### Pressure as a handle on the volume per atom of Se (C2/m)

The goal is a volume per atom of 21.65 Å³, within 0.08 Å³, for Se (C2/m). The setting to adjust is the pressure, and each run uses LDA in SIESTA 5.4.2. You may choose from 0, 1.5, 3, 4.5 and 6 GPa, and no other settings are possible.

A first calculation at 0 GPa yields 22.27 Å³. So far the result is too high, and it is known that pressure lowers the volume per atom. The search therefore continues with 1.5 GPa and obtains 21.83 Å³. The last step went the right way but not far enough, so the next run is at 3 GPa. It gives 21.43 Å³. No setting meets the tolerance. The target of 21.65 Å³ lies between the results for 1.5 GPa and 3 GPa, two neighbouring settings, but neither is close enough. The closer one is 1.5 GPa, with 21.83 Å³. A straight line between the two results reaches 21.65 Å³ at about 2.2 GPa.